Setting the density of MnSi (P2_13) by adjusting the biaxial strain in the (001) plane

For MnSi (P2_13), I determine with PBE calculations in GPAW the biaxial strain in the (001) plane at which the density comes to 5.935 g/cm³ within 0.006 g/cm³. For this question I was limited to -1.5, -1, -0.5 and 0 %.

At -1 %, the first calculation yields 6.023 g/cm³. At this point my result was too high. It is known that stretching a crystal usually lowers its density, so the next setting I chose was -0.5 %, and it yielded 5.980 g/cm³. A linear estimate from the last two points gives about +0.02 %. I therefore run at 0 %, the nearest available setting, and get 5.938 g/cm³. This is close enough to 5.935 g/cm³ to meet the tolerance, and I stopped there.